## Searching among crystals of space group Cm for a target band gap

Which of these 17 crystals of space group Cm has a band gap of 3.69 eV, within 0.10 eV? To answer that, the candidates were calculated one at a time with rSCAN in VASP 6.6.1. Before these calculations, the structures were relaxed with PBE, which is a different method from the one used for the values here.

What we did know from the start is the mean atomic mass of each crystal:

```
candidate,mean atomic mass (u)
Ca4LiGaAs4,53.67
Li3Cd3Ag6Sn4,92.51
Mg2TiSiO6,22.06
Ga2In3As2P3,72.67
AlGa2InS6,47.36
AlGa2InO6,37.72
AlBAs2,46.91
Al2In3BP6,49.59
HfGeSn2O8,51.38
AlB2N3,15.10
AlGa2InSe6,75.51
Al6Sb3AsP2,55.34
MgZn5O6,37.27
Co4NiCu,59.66
Cd4HgTe3S2,109.71
Sc2AlGaO6,28.26
Si3Ge5Pb2,86.18
```

A helpful pattern from earlier work on crystals of space group Cm is that those with a higher mean atomic mass mostly have a smaller band gap. We can use that to decide which candidate to try. For the first run I took AlGa2InS6, and the result is 1.41 eV. That is too low, so the next candidate should have a lower mean atomic mass: Mg2TiSiO6, with a mean atomic mass of 22.06 u. It gives 2.40 eV. Since the value falls short, the next candidate is AlB2N3, whose mean atomic mass of 15.10 u is lower. The result is 3.70 eV. This crystal is the answer, since its result is within the tolerance of the target.